This search covers 9 crystals of space group R-3c. The target is a volume per atom of 8.30 Å³, within 0.30 Å³, and each candidate gets its own PET-OMat-S run in UPET 0.3.1.

Each candidate's mean atomic mass is given here:

| candidate | mean atomic mass (u) |
|---|---|
| Co3C | 47.20 |
| ScAlO3 | 23.99 |
| Bi2O3 | 93.19 |
| ScGaO3 | 32.54 |
| AlBO3 | 17.16 |
| GdAlO3 | 46.45 |
| ScBO3 | 20.75 |
| KNaBr3 | 60.36 |
| LiNbO3 | 29.57 |

In crystals of space group R-3c, a larger volume per atom mostly goes with a higher mean atomic mass, according to earlier results. This guides the search.

We calculate GdAlO3 first and get 10.57 Å³. Too high. Next is ScGaO3, whose mean atomic mass is lower, at 32.54 u. The result is 11.97 Å³. ScGaO3 does not follow the rule of thumb and lands further off. The mean atomic mass is not the whole story. We go on. Since the result is too high, the next candidate has a lower mean atomic mass: ScAlO3, at 23.99 u, giving 9.70 Å³. Fitting a straight line to the last two results points to about 18.72 u in mean atomic mass. Among those left, AlBO3 is nearest with 17.16 u. Its result is 8.14 Å³. The result meets the target of 8.30 Å³, so this is our crystal.